Calculations with PET-OMat-S in UPET, one candidate at a time, are used to find which of 17 crystals that contain magnesium has a longitudinal speed of sound of 3.02 km/s, within 0.10 km/s. We already know the mean atomic mass of all candidates:

```
candidate	structure	mean atomic mass (u)
MgCdSeS	Cm	62
Mg3Zn2Cd3Se8	Pm	73
MgTiPt2	P4/mmm	116
BaSrMgReO6	F-43m	53
Li2MgSiS4	Pmn2_1	24
Mg7Pd3	Im-3m	49
BaCaMg4P4	P2/m	40
Mg3Zn2CdS6	P3m1	42
MgTe	zinc blende	76
MgAl4As4Se	R3m	51
Mg2ZrVS6	R3	38
MgCdSnS3	P3m1	59
CaMgAsBr	Pmm2	55
Mg3Te2S	C2/m	60
Mg6SnAs	Amm2	42
LiMgSb	half-Heusler	51
Ba2Mg4Pb3Sb	P-4m2	112
```

Earlier calculations on crystals that contain magnesium show that the longitudinal speed of sound mostly decreases as the mean atomic mass increases. This rule, which we apply only to crystals that contain magnesium, guides the choice.

Our first choice is Mg7Pd3, which gives 4.52 km/s. We are above the target, so we move to MgTe, with a higher mean atomic mass of 76 u. Its result is 3.37 km/s. Too high. We therefore choose Ba2Mg4Pb3Sb, whose mean atomic mass is higher (112 u), and find 3.08 km/s. This is the crystal we were looking for, so the search ends after three runs.